**Identifying a crystal with a specified minimum direct gap among sheets that contain sulfur**

The aim is to find which of 8 sheets that contain sulfur has a minimum direct gap of 1.693 eV, within 0.040 eV. The minimum direct gap is calculated for one candidate at a time with optB88-vdW in CP2K. For each candidate, the mean nearest-neighbour distance is already known from earlier calculations and is shown in the table.

| candidate | form | mean nearest-neighbour distance (Å) |
|---|---|---|
| WMoS4 | single layer | 2.418 |
| ZrHfSe2S2 | single layer | 2.597 |
| GeSb2Te2S2 | single layer | 2.843 |
| CdSnSb2S6 | single layer | 2.489 |
| Al2SeS | 3 layers | 2.402 |
| Ge2SeS | 2 layers | 2.515 |
| WS2 | 4 layers | 2.427 |
| WSeS | single layer | 2.474 |

Among sheets that contain sulfur, a larger mean nearest-neighbour distance has mostly gone together with a smaller minimum direct gap in earlier results, and the choice was made accordingly. The search begins with CdSnSb2S6, which gives 1.306 eV. Since the value is too low, the next candidate should have a smaller mean nearest-neighbour distance. Al2SeS (2.402 Å) is chosen and gives 2.471 eV. From the last two results, a linear estimate gives roughly 2.460 Å for the mean nearest-neighbour distance. The candidate left that comes nearest is WSeS (2.474 Å). It gives 1.687 eV. This crystal is therefore the one that was looked for.